**Te (P3_121): finding the biaxial strain in the (10-10) plane that gives a chosen minimum optical phonon frequency**

The task is to find the biaxial strain in the (10-10) plane that gives Te (P3_121) a minimum optical phonon frequency of 65 cm⁻¹, to within 1 cm⁻¹. The minimum optical phonon frequency is calculated with PBEsol+D3 in SIESTA. The settings open to calculation are 0, +0.5, +1 and +1.5 %.

We begin at +0.5 %. The result is 69 cm⁻¹. With the value above the target, a probe at +1.5 % follows. It returns 62 cm⁻¹. A linear estimate from the last two runs puts the target near +1.07 %. We run at +1 %, the closest available setting, and obtain 67 cm⁻¹. The search ends without a setting that meets the tolerance. The target of 65 cm⁻¹ is bracketed by the results for +1 % and +1.5 %, which are neighbours. Of these, +1 % comes closest, with 67 cm⁻¹. Between the two results, a straight line meets the target near +1.20 %.